### A wanted in-plane stress for GaN (wurtzite), reached by changing the biaxial strain in the (0001) plane

At which biaxial strain in the (0001) plane does the in-plane stress of GaN (wurtzite) come to 2.87 GPa? The tolerance is 0.70 GPa. Runs are done with PBEsol in VASP. The choice is limited to -1.6, -0.8, +0.8 and +1.6 %. Runs at other settings are not possible.

The first run is at -0.8 %. It gives -3.54 GPa. The result is too low. From physics, more stretching needs more tensile stress. That points to +0.8 % as the next setting. +0.8 % gives 3.34 GPa. The value is within the tolerance. The target was 2.87 GPa. Runs made: two runs.